Tuning the biaxial strain in the (11-20) plane to reach a chosen volume per atom in Ti2SiN (R-3m)

The goal is a volume per atom of 12.84 Å³ for Ti2SiN (R-3m), within 0.02 Å³. We look for the biaxial strain in the (11-20) plane that gives it. The runs use PBE in CP2K 2026.2. The catch is that runs exist for 0, +0.75, +1.5 and +2.25 % and for nothing in between.

Start with 0 %. The value comes out at 12.68 Å³. The value came out too low. What we know is that stretching a crystal usually gives it more volume. So +1.5 % is the sensible next step. It gives 12.88 Å³. Between 0 % and +1.5 % the value crosses the target. We try +0.75 % in that range and get 12.78 Å³. We have bracketed 12.84 Å³ between +0.75 % and +1.5 %. There is no setting between these two. Neither result is close enough. The best we have is +1.5 %, at 12.88 Å³. Interpolating linearly, the target would sit at about +1.20 %.

This table puts every run from the text in one place. It keeps the order in which they ran.

```json
[
  {"strain (%)": 0, "volume per atom (Å³)": 12.68},
  {"strain (%)": 1.5, "volume per atom (Å³)": 12.88},
  {"strain (%)": 0.75, "volume per atom (Å³)": 12.78}
]
```